Target minimum direct gap 2.43 eV, tolerance 0.10 eV, among 14 crystals that contain germanium. Calculations one candidate at a time, PBE+D3(BJ) in the unnamed plane-wave code.

Volume per atom of each candidate, from earlier calculations:

| candidate | structure | volume per atom (Å³) |
|---|---|---|
| SiGeN2 | P3m1 | 13.183 |
| Hf3GeO8 | C2/m | 11.894 |
| Si3GeO8 | C2/m | 8.299 |
| GeSiC2 | P-6m2 | 14.496 |
| SiGeS4 | P-4m2 | 21.266 |
| HfTi2GeO8 | Pmm2 | 11.309 |
| GeSnF8 | C2/m | 13.441 |
| Ge2SnSe3S3 | P31m | 22.017 |
| GeSn2Se3S3 | P3m1 | 22.934 |
| MgGeO3 | P4mm | 11.419 |
| PbGeO3 | Cmcm | 12.407 |
| GeSnSe2S2 | Pm | 22.425 |
| Ga4GeO8 | C2/m | 11.117 |
| SiGe3C4 | P3m1 | 16.020 |

Among crystals that contain germanium, those with a larger volume per atom have mostly had a smaller minimum direct gap in earlier results. The choice follows this trend. Starting with SiGe3C4, the minimum direct gap comes out as 1.50 eV. Being below the target, this result points to a crystal with a smaller volume per atom. MgGeO3, whose volume per atom is 11.419 Å³, gives 2.43 eV. This crystal meets the target within tolerance, found after two runs. End of search.